At what strain along [0001] under uniaxial stress does the uniaxial stress of TiTa2C3 (P-3m1) reach 4.33 GPa, within 1.00 GPa? We answer this with PET-OMAD-S calculations in UPET. Runs are limited to -3, -1.5, +1.5 and +3 %, and no intermediate settings are available.

We begin at -3 %, which gives -10.13 GPa. Physically, more stretching needs more tensile stress. As the value so far is too low, the next run was made with -1.5 %, which yields -5.09 GPa. Drawing a straight line through the two most recent points gives about +1.3 % for the target. The closest setting we can use is +1.5 %, and it yields 4.61 GPa. The deviation from the target is now within the tolerance. In all, three runs were made.